To establish the pressure that gives TiWO5 (I4mm) a density of 4.930 g/cm³, within 0.030 g/cm³, a series of vdW-DF-cx calculations is run in SIESTA 5.4.2. Calculations are available only at 0, 4, 8, 12 and 16 GPa.

Starting at 0 GPa, the calculation gives 4.225 g/cm³.

The value obtained so far is too low. Since pressure raises the density, the next setting is 4 GPa, which gives 4.359 g/cm³.

The last step moved the value in the right direction but not far enough. The next run is at 12 GPa, further along, and gives 4.670 g/cm³.

A straight line through the last two runs reaches the target at about 18.7 GPa. The nearest available setting lies at 16 GPa, where the result is 4.922 g/cm³.

This is within the tolerance of the target, and the search ends here.